Which of 13 crystals that contain niobium comes to a formation energy of −0.61 eV/atom, within 0.10 eV/atom? Calculations with PBEsol in the unnamed plane-wave code, made one candidate at a time, answer this.

I list below the volume per atom of the candidates, as known from earlier calculations.

| candidate | structure | volume per atom (Å³) |
|---|---|---|
| Ti3NbMn4 | C2/m | 13.001 |
| NbGe3 | I4/mmm | 16.788 |
| LiNb2AgO6 | R3 | 11.467 |
| NbGe2 | I4/mmm | 15.970 |
| Ta2NbWMo2 | Cmm2 | 16.385 |
| Ta3NbGa4O16 | I-42m | 12.176 |
| Nb6AlAu | Pm-3 | 17.182 |
| Nb4Sn3 | I4/mmm | 19.166 |
| Nb7V | I4/mmm | 16.971 |
| Nb3P2C | R32 | 14.245 |
| NbP | rock salt | 15.825 |
| KLiNb2O6 | R3 | 12.412 |
| HfTi2Nb3N6 | C2/m | 10.287 |

Earlier results show a tendency among crystals that contain niobium: a larger volume per atom mostly goes with a higher formation energy. This served as a guide for the choice. A first calculation for Ta2NbWMo2 gave −0.08 eV/atom. To bring the value down, I chose Nb3P2C, whose volume per atom is smaller at 14.245 Å³. Its result was −0.62 eV/atom. That places the crystal within the tolerance, and the search among the candidates ended there.